Locating a desired value of elastic constant C13 among crystals that contain nitrogen

To find which of 12 crystals that contain nitrogen reaches an elastic constant C13 of 112 GPa to within 4 GPa, candidates were calculated in turn using PET-OMAD-S as implemented in UPET 0.3.1.

The candidates and their formation energy, as known from earlier calculations, are set out below.

| candidate | structure | formation energy (eV/atom) |
|---|---|---|
| AlIn2N3 | P-3m1 | -0.2442 |
| Sc3AlInN5 | R3m | -1.4329 |
| Mg2Ge2N3Cl3 | R3 | -0.7256 |
| Zr2VN3 | P-3m1 | -1.6450 |
| Zr3Hf2NbN6 | P3m1 | -1.8282 |
| Ga2In5N7 | R3m | -0.1216 |
| MgZr2BrN3 | P4/mmm | -1.4833 |
| Ga2In5As6N | R3m | -0.0991 |
| YZrN2 | R-3m | -1.9638 |
| YScInN3 | P3m1 | -1.2398 |
| Zr3Hf3RuN7 | I4mm | -1.6187 |
| Sc4In3N7 | R3m | -1.1095 |

Among crystals that contain nitrogen, a higher formation energy has in earlier results mostly gone with a lower elastic constant C13, which served as a guide in choosing the next candidate.

The first candidate is Zr2VN3, whose elastic constant C13 comes out as 195 GPa.

The result lies above the target, and the search moves to a higher formation energy. For AlIn2N3 (-0.2442 eV/atom) the calculation yields 81 GPa.

A linear estimate from the two latest results places the target near a formation energy of -0.6251 eV/atom. The nearest remaining crystal is Mg2Ge2N3Cl3 (-0.7256 eV/atom), which yields 33 GPa.

The value for Mg2Ge2N3Cl3 departs from the expected trend, and the formation energy is therefore not all that counts. Since the value falls short of the target, the next candidate is MgZr2BrN3, whose formation energy is lower at -1.4833 eV/atom. Its result is 50 GPa.

The value being too low, the search turns to Zr3Hf3RuN7, which has a lower formation energy (-1.6187 eV/atom). Its calculated value is 109 GPa.

This crystal is therefore the one that was sought, and the search ended there.